## Screening crystals that contain hydrogen for a target volume per atom

The search covered 11 crystals that contain hydrogen, and the aim was a volume per atom of 24.74 Å³, within 1.00 Å³. The volume per atom was obtained for each candidate in turn with PBEsol in VASP.

Before the search, the mean atomic mass of every candidate was available. These values are listed in the table that follows.

| candidate | structure | mean atomic mass (u) |
|---|---|---|
| CsH | CsCl type | 67 |
| LiH | P3_221 | 4 |
| HCBr3 | P6_3 | 51 |
| LiHfH5 | P4mm | 27 |
| CsH | P6_3/mmc | 67 |
| PbH2 | rutile | 70 |
| SbAsH6 | R-3m | 25 |
| LaH3 | Fm-3m | 35 |
| MgAgH3 | cubic perovskite | 27 |
| CsH | P6_3mc | 67 |
| In3HSe | Pm-3m | 85 |

Previous results had indicated that, among crystals that contain hydrogen, a higher mean atomic mass usually meant a larger volume per atom, and candidates were chosen with this in view. The first candidate was LaH3, whose volume per atom came out at 10.38 Å³. Since the result was too low, the search moved to CsH (CsCl type), a crystal with a higher mean atomic mass of 67 u. Its value was 26.00 Å³. Since the result was too high, the search moved to HCBr3, a crystal with a lower mean atomic mass of 51 u. Its value was 24.40 Å³. This crystal was therefore the one sought, and the search ended after three runs.